The question considered here is which biaxial strain in the (001) plane gives Ca2In2O5 (Ima2) a band gap of 1.35 eV, to within 0.01 eV. It is answered with r2SCAN calculations carried out in the unnamed code. The structures used here are those obtained from a previous relaxation with PBE. The set of settings at which calculations were possible is limited to -1, -0.5, 0, +0.5 and +1 %.

The search begins at 0 %, where the value obtained is 1.43 eV. The result exceeds the target, but one run alone does not show which way to move. A second run at +1 % gives 1.35 eV. The result is therefore within the tolerance, and the search concludes.